We search among 8 crystals of space group R3 for one with an elastic constant C12 of 164.59 GPa within 3.00 GPa, computing one candidate after the other with PET-OMat-S in UPET. From earlier calculations we already know the volume per atom of every candidate. The table collects these values.

| candidate | volume per atom (Å³) |
|---|---|
| Co3IrSi4 | 11.627 |
| VCr3Si4 | 12.403 |
| ScFe2RuO6 | 11.021 |
| Fe4Si3Pb | 13.070 |
| VAl3O6 | 9.254 |
| NbMn2AlS6 | 18.197 |
| TiRu2BiO6 | 12.026 |
| InCo3O6 | 9.690 |

For crystals of space group R3, earlier results link a larger volume per atom mostly to a lower elastic constant C12. We pick candidates with this in mind.

First we compute Fe4Si3Pb and find an elastic constant C12 of 83.70 GPa.

We need a smaller volume per atom and take InCo3O6, with 9.690 Å³. It returns 136.90 GPa.

The value lies below the target, so the next candidate has a smaller volume per atom: VAl3O6 at 9.254 Å³, giving 165.30 GPa.

This meets the target 164.59 GPa, so this crystal is the one we look for. The search ends after three runs.